Target: an isotopically pure lattice thermal conductivity at 300 K of 99.0 W/(m K) for AlAs (zinc blende), to within 0.4 W/(m K), by varying the shear strain between [001] and [110]. Calculations were done with r2SCAN in the unnamed plane-wave code. The settings open to us are limited to 0, +1.5, +3 and +4.5 %.

At 0 % the result is 102.8 W/(m K). Starting from an extreme setting gave a value above the target. That leaves only the settings on one side, and +1.5 % comes next, at 100.8 W/(m K). Linearly, the target should lie near +2.8 %. The closest setting available is +3 %, and it gives 99.0 W/(m K). At +3 % the result, 99.0 W/(m K), meets the target. The search needed three runs.

For reference, the table below gives every run in the order it was made.

```
strain (%)	lattice thermal conductivity at 300 K, single isotopes (W/(m K))
0	102.8
1.5	100.8
3	99.0
```